This search targets a density of 15.738 g/cm³ (within 0.020 g/cm³) for NiPt (R-3m), varying the biaxial strain in the (0001) plane. All runs use SevenNet-0 in SevenNet 0.13.0. Runs can be performed at -1, 0, +1 and +2 %, but not at any intermediate setting.

Our first run is at 0 % and gives 15.606 g/cm³.

Given that stretching a crystal usually lowers its density, we step from a result that is too low to -1 %. There we find 15.740 g/cm³.

That result meets the target of 15.738 g/cm³ within the tolerance, and we stop after two runs.

Between the calculated points, a value of exactly 15.738 g/cm³ corresponds to about -0.99 %.